To locate the biaxial strain in the (0001) plane that brings the transverse speed of sound of B2SbP (R3m) to 4.645 km/s (tolerance 0.004 km/s), we carried out a series of PBEsol calculations with Quantum ESPRESSO 7.5. Calculations are available only at the following settings: 0, +1, +2 and +3 %.

At 0 %, the calculation gives 4.700 km/s. The first run used the extreme setting and returned a value that was too high. This left settings on a single side of it, of which +1 % was tried next. The result was 4.676 km/s. A straight line through the last two runs reaches the target at about +2.3 %. The nearest available setting, +2 %, gives 4.647 km/s. The result is within the tolerance, so no further runs were required.

The following table gathers the runs described above, arranged in the order in which they were made.

```
strain (%),transverse speed of sound (km/s)
0,4.700
1,4.676
2,4.647
```